Using HSE06 in the unnamed code, we calculate the maximum atomic spin moment of 8 crystals that contain oxygen one by one until one reaches 2.5 μB within 0.1 μB. Structures come from an earlier relaxation with r2SCAN. Earlier calculations have already provided the density of states near the Fermi level of every candidate:

```
candidate  structure  DOS within 0.2 eV of the Fermi level (states/eV per atom)
Ba2FeBiO6      Fm-3m                                                       0.10
SrLaFe2O5     P4/mmm                                                       0.06
CrAg2O2        P-3m1                                                       0.22
SrYFe2O5      P4/mmm                                                       0.02
SrLuFe2O5     P4/mmm                                                       0.02
NiMoO3           R-3                                                       0.22
MnPbO2          Cmcm                                                       0.14
Ba2FePbO6      Fm-3m                                                       0.09
```

Earlier results for crystals that contain oxygen show that those with a higher density of states near the Fermi level mostly have a smaller maximum atomic spin moment. This guides the choice. Run 1, SrLaFe2O5: 3.9 μB. Above target. The next candidate, CrAg2O2, has a higher density of states near the Fermi level of 0.22 states/eV per atom and gives 2.6 μB. With the target, 2.5 μB, met, this is the crystal sought. The search ends after two runs.